The task: find, among 10 crystals that contain indium, one with a band gap of 3.79 eV, to within 0.09 eV. Each candidate is calculated separately with r2SCAN in VASP. The atomic positions and cells were first relaxed with LDA. The mean atomic mass is already known for each candidate. The table lists it.

| candidate | structure | mean atomic mass (u) |
|---|---|---|
| In2Si2O7 | C2/m | 36 |
| In3SbAsP | Imm2 | 95 |
| InN | wurtzite | 64 |
| LiInTeO | Pmm2 | 66 |
| InAs | zinc blende | 95 |
| AlInSe3 | P6_3/mmc | 76 |
| ScIn5N6 | P31m | 59 |
| Sc2AlIn3N6 | P31m | 45 |
| Al2Ga2InN5 | R3m | 38 |
| In2AsP | P3m1 | 84 |

Among crystals that contain indium, earlier results link mean atomic mass and band gap: those with a higher mean atomic mass mostly have a smaller band gap. This helps us pick.

First candidate: InAs. Result: 0.30 eV.

Since the result is too low, we choose a crystal with a lower mean atomic mass. This is In2Si2O7, at 36 u. Its result is 3.79 eV.

This is the crystal we wanted. It took two runs.